I search for the pressure that brings the lattice parameter c of TaCoRhRu (Pmmm) to 3.834 Å ± 0.002 Å, calculating with PBE in VASP. I can run calculations only at the following settings: 0, 2.5, 5 and 7.5 GPa.

At 2.5 GPa, the result is 3.847 Å. Result so far: too high. It is known that pressure usually shortens the lattice parameters, which points to 5 GPa. That run gives 3.835 Å. That is within the tolerance, so the search ends here.